### The Fermi velocity of crystals of space group I4/mmm and the search for a match

There are 12 crystals of space group I4/mmm to choose from. We want one with a Fermi velocity of 8.1 ×10⁵ m/s, give or take 0.3 ×10⁵ m/s. Each candidate is calculated in turn with SCAN in VASP 6.6.1.

Past calculations have worked out the mean nearest-neighbour distance for each of these crystals. The table below collects them.

| candidate | mean nearest-neighbour distance (Å) |
|---|---|
| NbPt2 | 2.7363 |
| PdIr2 | 2.6313 |
| TaAl3 | 2.7031 |
| ZrGa3 | 2.7390 |
| CaSi2 | 2.4338 |
| CuAu2 | 2.6690 |
| TaW2 | 2.7294 |
| Pt2Mo | 2.7149 |
| NbW2 | 2.7359 |
| CuPt2 | 2.6267 |
| CsO2 | 1.8758 |
| Sn | 3.2801 |

Among crystals of space group I4/mmm, a larger mean nearest-neighbour distance mostly goes with a higher Fermi velocity, according to earlier results. The search uses this to pick the next candidate.

TaAl3 comes first. It gives 3.4 ×10⁵ m/s. The result is below the target. We turn to a crystal with a larger mean nearest-neighbour distance: Sn, at 3.2801 Å. Its result is 15.7 ×10⁵ m/s. To bring the value down, we need a smaller mean nearest-neighbour distance. Pt2Mo has 2.7149 Å and gives 2.6 ×10⁵ m/s. That is too low. So the next crystal should have a larger mean nearest-neighbour distance. We pick ZrGa3, with 2.7390 Å. It gives 8.0 ×10⁵ m/s. That is close enough to 8.1 ×10⁵ m/s. The search among the crystals ends here.